# Matching a required mean nearest-neighbour distance within a set of crystals that contain tungsten

We now seek, among 11 crystals that contain tungsten, a crystal with a mean nearest-neighbour distance of 2.72 Å, allowing 0.03 Å. The mean nearest-neighbour distance is obtained with PBEsol in VASP 6.6.1 for one candidate after another. Before any calculation, we have the mean atomic mass of each candidate, as listed below.

| candidate | structure | mean atomic mass (u) |
|---|---|---|
| Ga3In3WO12 | R3 | 48.92 |
| WMoSi2Ge2 | Aem2 | 80.20 |
| PdWMoSi3 | Amm2 | 78.41 |
| WMoS6 | P4mm | 59.02 |
| TlW2BiO6 | Pmm2 | 87.70 |
| WMo3N4 | C2/m | 65.96 |
| Ag2W3 | Fmmm | 153.45 |
| TaAg2W | Imm2 | 145.13 |
| Mn2AlW | Heusler | 80.17 |
| Y2WSiO8 | I-4 | 43.14 |
| HfWSi4 | P2/c | 79.11 |

The choice is guided by what earlier results show for crystals that contain tungsten: a higher mean atomic mass usually comes with a larger mean nearest-neighbour distance. For TaAg2W, the first candidate, the calculation gives a mean nearest-neighbour distance of 2.67 Å. Too low. Following the rule of thumb, we choose Ag2W3, whose mean atomic mass of 153.45 u is higher, and find 2.71 Å. The result meets the target of 2.72 Å within the tolerance, and this crystal is the one sought.